Matching a wanted density of states near the Fermi level within crystals that contain barium

This search looks among 12 crystals that contain barium for one whose density of states near the Fermi level is 0.16 states/eV per atom within 0.03 states/eV per atom, calculating candidates one by one with r2SCAN in GPAW.

Values of the mean nearest-neighbour distance from earlier calculations are available for all candidates and appear in the table that follows.

| candidate | structure | mean nearest-neighbour distance (Å) |
|---|---|---|
| BaRu2 | P6/mmm | 2.7628 |
| BaZn | CsCl type | 3.5472 |
| BaMoO3 | cubic perovskite | 2.1892 |
| Ba2TiRuO6 | P4/mmm | 2.1625 |
| BaRu2As2 | I4/mmm | 2.6349 |
| BaNi2As2 | I4/mmm | 2.5638 |
| BaRh2 | cubic Laves | 2.9602 |
| BaCaPd4Sb4 | I4/mmm | 2.8728 |
| Ba2TaPO6 | P4/mmm | 2.1597 |
| Ba2NbO4 | I4/mmm | 2.2360 |
| Ba2VInO6 | P4/mmm | 2.1377 |
| BaSrCuP2 | Cmc2_1 | 2.6461 |

Among crystals that contain barium, a larger mean nearest-neighbour distance has mostly gone with a higher density of states near the Fermi level in earlier results, which helped direct the search.

The first candidate is BaMoO3, whose density of states near the Fermi level comes out as 0.39 states/eV per atom.

The result is above the target, so Ba2VInO6, with a smaller mean nearest-neighbour distance of 2.1377 Å, is calculated next and gives 0.08 states/eV per atom.

To raise the result, we choose a crystal with a larger mean nearest-neighbour distance, Ba2TiRuO6 at 2.1625 Å, which gives 0.15 states/eV per atom.

The search thus ends with this crystal as the one that was sought.